In this exercise, we look for the biaxial strain in the (001) plane at which Cu2O (Pn-3m) has an in-plane stress of 0.6 GPa, to within 0.1 GPa. The calculations use PBEsol in VASP. Keep in mind that runs exist for -1.5, -0.75, +0.75 and +1.5 % only.

The calculation at -0.75 % comes out at -0.3 GPa. So far the value is too low. Since more stretching needs more tensile stress, the next run uses +1.5 %, which gives 0.6 GPa. This lies within the tolerance of the target, so no further runs are needed.